I looked for the biaxial strain in the (001) plane at which the mean nearest-neighbour distance of Co2Pt2Si3Ge (Pm) hits 2.3425 Å (tolerance 0.0010 Å), using PET-MAD-S 1.6 in UPET 0.3.1. Runs are only available at -2.4, -1.2, 0, +1.2 and +2.4 %.

At 0 % the result is 2.3492 Å.

The value is too high, and since stretching a crystal usually moves its atoms apart, the next run uses -1.2 %. It gives 2.3422 Å. That is close enough, so the search stops after two runs.